### Finding the strain along [1-100] under uniaxial stress that gives LiAlO2 (R-3m) a chosen minimum direct gap

We look for the strain along [1-100] under uniaxial stress at which the minimum direct gap of LiAlO2 (R-3m) reaches 5.898 eV, within 0.010 eV, using LDA in FLEUR MaX-R8.1. Prior to these calculations, each structure was relaxed using PBE. The available settings are 0, +0.8, +1.6 and +2.4 %, and runs are limited to these.

We start at +1.6 % and obtain 6.002 eV. That is too high, and one run does not show which way to go, so a second run follows at +0.8 %. It gives 6.107 eV. A straight line through the last two runs reaches the target at about +2.39 %. The nearest available setting is +2.4 %, which gives 5.894 eV. That is close enough to the target of 5.898 eV, and the search stops here.